The aim is the share of Ni replaced by Pd giving Ni2SiGe (Pmc2_1) a lattice parameter c of 5.742 Å, within 0.020 Å, found by PET-OMat-S calculations in UPET 0.3.1. The runs are restricted to 0, 25, 50, 75 and 100 %.

A first calculation at 0 % yields 5.318 Å. With the first run at the end of the range already too low, the remaining candidates lie on one side. Of these, 25 % comes next and gives 5.450 Å. By a straight line through the two latest runs, the target lies at about 80 %, so 75 % is next, giving 5.638 Å. The last step went the right way but not far enough, so 100 % is next, giving 5.731 Å. The result matches the target of 5.742 Å within the tolerance, so the search ends after four runs.